Selection from crystals of space group P3m1 that contain selenium by mean nearest-neighbour distance

Calculations with PET-OMAD-S in UPET are performed on one candidate at a time to find which of 12 crystals of space group P3m1 that contain selenium has a mean nearest-neighbour distance of 2.7578 Å, within 0.0200 Å. Each candidate's mean atomic mass, already known, is given in the table below.

```
candidate      mean atomic mass (u)
CdCu3Se2S2                     65.6
Mg2Zn2Cd2Se5S                  69.3
ZnCd2Se3                       87.9
Zn2Be2Te2SeS                   64.4
LiBSe2                         43.9
Mg2Hg2SeS3                     78.1
Cd4Pb2Te3Se3                  123.6
Mg2Zn2SeS3                     44.3
InBiSe                        134.3
ZnCd3Sn2Se5S                   88.9
CdPbTeSe                      131.5
HgPbSeS                       129.7
```

Among crystals of space group P3m1 that contain selenium, a higher mean atomic mass has been found in earlier results to go mostly with a larger mean nearest-neighbour distance, and the selection was guided accordingly.

Calculation of Zn2Be2Te2SeS as the first candidate yields 2.3623 Å.

The result lies below the target. Accordingly, Cd4Pb2Te3Se3, whose mean atomic mass of 123.6 u is higher, is calculated next and gives 2.7535 Å.

This crystal meets the target within the tolerance and is thus the one being looked for.